**MgCO3 (R-3c): effective hole mass against biaxial strain in the (0001) plane**

Which biaxial strain in the (0001) plane gives MgCO3 (R-3c) an effective hole mass of 2.87 mₑ, within 0.01 mₑ? This is found by calculation, with PBEsol in VASP 6.6.1. Runs are possible only at -1.5, -0.75, 0, +0.75 and +1.5 %.

First run at 0 %: the result is 2.94 mₑ. Too high. The direction is not yet known, so a second run is made at +1.5 %. It gives 3.05 mₑ. A straight line through the two latest points meets the target at roughly -0.95 %. Next is -0.75 %, the nearest available, giving 2.87 mₑ. That meets the target of 2.87 mₑ within the tolerance, so no further runs are needed.